This search goes through 12 crystals that contain phosphorus looking for an effective electron mass of 0.131 mₑ within 0.020 mₑ. The effective electron mass of each candidate comes from a separate PBEsol calculation in VASP.

Here is the minimum direct gap for each candidate, as found in earlier calculations.

```
candidate,minimum direct gap (eV)
AlGa3TlP5 (R3m),0.580
AlGa4As4P (Imm2),0.897
MgP2O6 (P4_2/mnm),2.590
GaIn4P5 (Imm2),0.684
GaPO4 (P3_121),4.682
Al2InP2N (Imm2),0.844
KNa2P (Heusler),0.979
AlGaIn2As2P2 (Pmm2),0.648
Ga2CuPS2 (I-4m2),0.437
AlBPN (P3m1),1.256
GaIn4AsP4 (Cm),0.395
CsCd4P3 (P4/mmm),0.433
```

Among crystals that contain phosphorus, a larger minimum direct gap has mostly gone with a larger effective electron mass in earlier results, and the search uses this to choose candidates. The first candidate is AlGa4As4P, and its effective electron mass comes out at 0.059 mₑ. Since we fell short, the next choice is AlBPN, with a larger minimum direct gap of 1.256 eV. Its result is 0.418 mₑ. A straight line through the last two results puts the target at a minimum direct gap of about 0.969 eV. Of the candidates left, KNa2P comes nearest with 0.979 eV, and it gives 0.120 mₑ. The result lies within the tolerance, which makes this crystal the answer.